## Target mean nearest-neighbour distance for Li8SiO6 (P6_3cm): search over shear strain between [11-20] and [1-100]

Calculations with PET-OMAD-S+D3(BJ) in UPET are used to determine the shear strain between [11-20] and [1-100] at which the mean nearest-neighbour distance of Li8SiO6 (P6_3cm) equals 1.8063 Å, within 0.0005 Å. Calculations are available only at the following settings: 0, +1.5, +3 and +4.5 %.

Run 1 is made at 0 % and gives 1.8161 Å.
The first run used the extreme setting at one end of the available range, and its value was already too high. Only settings on one side of it could therefore bring the value down, and the next run used +3 %, which gave 1.8100 Å.
The linear estimate from the last two runs is about +4.8 %. The run is made at +4.5 %, the nearest available setting, and gives 1.8066 Å.
The result agrees with the target of 1.8063 Å within the tolerance, so no further runs were made.

The following table summarizes every run described in the text, in the sequence in which it was performed.

\begin{tabular}{lr}
\hline
strain (\%) & mean nearest-neighbour distance (Å) \\
\hline
0 & 1.8161 \\
3 & 1.8100 \\
4.5 & 1.8066 \\
\hline
\end{tabular}